Target: a lattice parameter a of 3.1143 Å for Mo (bcc), within 0.0030 Å. I vary the pressure and calculate with r2SCAN, using the unnamed code. The available settings are 0, 5, 10 and 15 GPa, and nothing in between.

First run, at 0 GPa: 3.1504 Å. I need to correct a value that is too high. Given that pressure usually shortens the lattice parameters, the setting to try is 10 GPa. It yields 3.1146 Å. That meets the target of 3.1143 Å, and I end the search.